Which of 8 point defects in crystals that contain antimony has a change in volume per atom of -1.0 %, within 0.1 %? To answer this, PBE+D3(BJ) calculations are run in VASP on one candidate after another.

Earlier calculations provide the distance to the site's neighbours of each candidate, and the table below summarises them.

```
candidate,crystal structure,defect,mean distance to neighbours (Å)
BiSbTe2,P3m1,"Pb-doped, cell of 36 atoms",3.0266
Bi2Sb2Te5Se,R3m,25% Pb,3.1714
BiSb3Se6,R3m,4.17% Br,2.9729
Sb2As2Te3Se3,R3m,"P-doped, cell of 30 atoms",2.7521
Bi2Sb2Se3S3,R3m,"Cl-doped, cell of 30 atoms",3.0948
BiSbTeSe2,P2/m,6.25% P,2.6867
SbTe,P-3m1,"I-doped, cell of 36 atoms",3.3463
VSbSe4,P-6m2,6.25% Cl,2.8860
```

Among point defects in crystals that contain antimony, earlier results show that those with a larger distance to the site's neighbours mostly also have a larger change in volume per atom. This trend guided the choice of candidates.

1. The first candidate is Cl-doped Bi2Sb2Se3S3, and its change in volume per atom comes out as 0.9 %.
2. This is too high, so a crystal with a smaller distance to the site's neighbours is tried next: BiSbTeSe2 with 6.25% P, whose distance to the site's neighbours is 2.6867 Å. It gives -1.0 %.

This crystal therefore meets the target of -1.0 %, and no further candidates need to be examined.